Which of the crystals with the fluorite structure has the wanted density

Problem: which of 11 crystals with the fluorite structure has a density of 5.68 g/cm³, within 0.20 g/cm³? The density is calculated with PBE in VASP 6.6.1, one candidate at a time. Known in advance is the mean atomic mass of every candidate:

```
candidate  mean atomic mass (u)
SbC2                         49
MoBi2                       171
WSb2                        142
CuRh2                        90
AsTe2                       110
EuSe2                       103
AlAu2                       140
GaB2                         30
TlB2                         75
NbTe2                       116
KTi2                         45
```

For crystals with the fluorite structure, earlier results suggest that a higher mean atomic mass mostly comes with a higher density. The candidates are picked with this in mind.

Candidate one, AlAu2, has a density of 12.28 g/cm³. To bring the value down, KTi2 is taken next, since its mean atomic mass is lower (45 u). The result is 2.75 g/cm³. A straight line through the last two results puts the target at a mean atomic mass of about 74 u. Of the crystals left, TlB2 comes nearest (75 u) and gives 7.96 g/cm³. The straight line through the last two points meets the target at a mean atomic mass near 62 u. The candidate closest to this is SbC2 (49 u): 5.96 g/cm³. Result: no crystal found. From the results so far and the rule that guided the search, the wanted crystal should have a mean atomic mass between 45 u and 49 u, yet none of the untried candidates falls in that range. The closest result was that of SbC2, with 5.96 g/cm³.